We search 12 crystals of four elements for an effective hole mass of 2.0 mₑ, within 0.1 mₑ, calculating one candidate at a time with PBEsol in VASP.

The next table collects the minimum direct gap for each candidate, as found in earlier calculations.

```
candidate	structure	minimum direct gap (eV)
LaScAl2O6	I-42m	3.1
ZrPbBi2O6	R32	1.0
SiGeSn2O8	Imm2	1.6
Rb2KNb3O9	P3m1	2.5
MgAl4HgO8	F-43m	2.4
KAs4IO6	P6/mmm	2.9
Cs2NaSbCl6	Fm-3m	3.2
ZnCdSnTe3	P3m1	1.1
Zr2HfTiO8	Cm	3.1
SrSc2ZrO6	P2_1/c	3.0
Mg2Zn3HgTe6	P3m1	0.5
Sc3GaIn2N6	Cm	1.7
```

Among crystals of four elements, a larger minimum direct gap mostly goes with a larger effective hole mass, according to earlier results. This guides our next pick.

We start with ZnCdSnTe3, whose effective hole mass comes out at 0.4 mₑ. The result falls short, so we pick KAs4IO6, whose minimum direct gap is larger at 2.9 eV. We obtain 0.8 mₑ. That is too low, so we turn to a crystal with a larger minimum direct gap: Cs2NaSbCl6, with 3.2 eV. It gives 2.1 mₑ. This is the crystal we are looking for, so the search stops here.